This brief looks for the pressure at which Ta2CoRu (P4/mmm) has a volume per atom of 14.50 Å³, to within 0.03 Å³. The calculations use PBEsol and are run with VASP 6.6.1. For reference, the available settings are 0, 4, 8 and 12 GPa, and no others.

Starting at 0 GPa, the calculation gives 14.73 Å³.

The current value is too high. From physics, pressure lowers the volume per atom, so the search steps to 4 GPa. This gives 14.50 Å³. That is close enough to the target of 14.50 Å³, and the search stops here.